The thickness of a film with (010) faces at which the density of states near the Fermi level of MoP2 (Cmc2_1) reaches 0.586 states/eV per atom, within 0.020 states/eV per atom, is determined from calculations with PBE in CP2K. All calculations were performed on structures previously relaxed with PBEsol. Only the settings 5.6, 11.2, 16.7 and 22.3 Å could be sampled in the runs.

The initial run is performed at 11.2 Å and gives 0.247 states/eV per atom. This value is too low. Since a single run does not show in which direction the setting must be changed, a second calculation is performed at 22.3 Å, which gives 0.208 states/eV per atom.

The direction of the last step proved wrong. A calculation at 5.6 Å, on the other side, gives 0.573 states/eV per atom. The result therefore agrees with the target of 0.586 states/eV per atom within the tolerance, so no further runs were made. In total, three runs were required.